### Target minimum direct gap among crystals that contain germanium

This search goes through 13 crystals that contain germanium to find a minimum direct gap of 3.38 eV within 0.10 eV. The calculations use WC in Quantum ESPRESSO 7.5, one candidate at a time. Structure relaxation had been done separately with PBEsol.

For all candidates, the mean atomic mass is known in advance, as listed below.

| candidate | structure | mean atomic mass (u) |
|---|---|---|
| SiGeN2O | Cm | 28.95 |
| SiGeO4 | P-42_1m | 27.45 |
| Si3Ge3N8 | P-6 | 29.59 |
| GeSnO4 | Cmmm | 42.56 |
| LiGeBSe4 | I-4 | 58.04 |
| Y2SiGeO7 | Cm | 35.50 |
| Si11Ge3 | Imm2 | 37.63 |
| Mg2SiGeO6 | Cc | 24.53 |
| ZrGeO4 | R-3m | 37.98 |
| Ge2SnSe2S | P3m1 | 75.66 |
| Cs2GePbI6 | Fm-3m | 130.71 |
| KGaGeO4 | P6_3 | 35.06 |
| Ge3N4 | I-43d | 39.13 |

Among crystals that contain germanium, a higher mean atomic mass mostly goes with a smaller minimum direct gap. This is known from earlier results. We use it to choose the next candidate.

The first candidate is Cs2GePbI6, with a minimum direct gap of 0.75 eV.

Since the value is too low, Ge2SnSe2S is taken next for its lower mean atomic mass of 75.66 u. The result is 0.20 eV.

The result for Ge2SnSe2S moved away from the target, against the rule of thumb. The mean atomic mass is therefore not all that counts. Since the value is too low, Mg2SiGeO6 is taken next for its lower mean atomic mass of 24.53 u. The result is 3.42 eV.

The crystal therefore meets the target. No further candidates were examined.